The volume per atom across crystals that contain tin and the crystal closest to a target

Which of these 9 crystals that contain tin has a volume per atom of 28.38 Å³, within 0.60 Å³? We calculate the volume per atom one candidate at a time with LAK in VASP.

For all candidates the mean atomic mass is known in advance:

| candidate | mean atomic mass (u) |
|---|---|
| ScTaSn2O6 (Fm-3m) | 56 |
| BaTiSnPbO6 (Pm) | 61 |
| HfTiSn2O6 (Amm2) | 56 |
| Sr2FeSnO6 (Fm-3m) | 45 |
| SiSn (wurtzite) | 73 |
| Si2GeSn2 (Imm2) | 73 |
| Fe2NiSn (F-43m) | 72 |
| SrSnO3 (cubic perovskite) | 51 |
| GeSnO4 (P-42_1m) | 43 |

Earlier results for crystals that contain tin show that those with a higher mean atomic mass mostly have a larger volume per atom. We use this to choose the next candidate. First up is Sr2FeSnO6, which gives 12.65 Å³. Too low, which points to a higher mean atomic mass. SiSn, at 73 u, gives 28.38 Å³. That is close enough to 28.38 Å³. This crystal is the answer, and the search took two runs.